Goal: among 13 crystals that contain aluminium, find one with a transverse speed of sound of 4.260 km/s within 0.060 km/s. The transverse speed of sound is computed with r2SCAN in the unnamed plane-wave code for one candidate after another. From earlier calculations I already have the volume per atom of every candidate. They are listed here.

| candidate | volume per atom (Å³) |
|---|---|
| Al2GaInP4 (Pm) | 21.685 |
| Al3In3Sb2AsP3 (Pmm2) | 26.076 |
| Al3CoAg (P3m1) | 15.216 |
| Al5RhWMo (P4/mmm) | 14.804 |
| YAlO3 (R32) | 11.370 |
| Al2CoRu (Heusler) | 12.325 |
| Al2AsP (Pmn2_1) | 21.677 |
| MgHfAl2O6 (R3) | 9.703 |
| Al2CoAg (Heusler) | 13.593 |
| Th2AlH4 (I4/mcm) | 13.571 |
| AlGa3Bi3P (Pmm2) | 28.726 |
| TiAlIrRu (P4mm) | 13.975 |
| Al3As2P (I-4m2) | 22.073 |

Earlier results for crystals that contain aluminium show that those with a larger volume per atom mostly have a lower transverse speed of sound. This relation guides the choice among the candidates.

The first calculation, for TiAlIrRu, gives a transverse speed of sound of 3.299 km/s. Since the result is below the target, I picked a crystal with a smaller volume per atom: MgHfAl2O6, at 9.703 Å³. It gives 4.264 km/s. That matches the target of 4.260 km/s, and the search ends after two runs.